The goal is to find the pressure at which the mean nearest-neighbour distance of Ni2AsBr (P-6m2) comes to 2.4480 Å, give or take 0.0030 Å. The tool for this is WC, run in SIESTA. Runs were possible at a fixed set of values, namely 0, 5, 10 and 15 GPa.

The search begins at 5 GPa, which gives 2.4245 Å.
The result is too low. Basic physics says that pressure usually brings the atoms closer together. This makes 0 GPa the sensible next setting. It returns 2.4494 Å.
That counts as a match for 2.4480 Å. The search stops after two runs.
Interpolation between the runs suggests that 0.28 GPa would give exactly 2.4480 Å.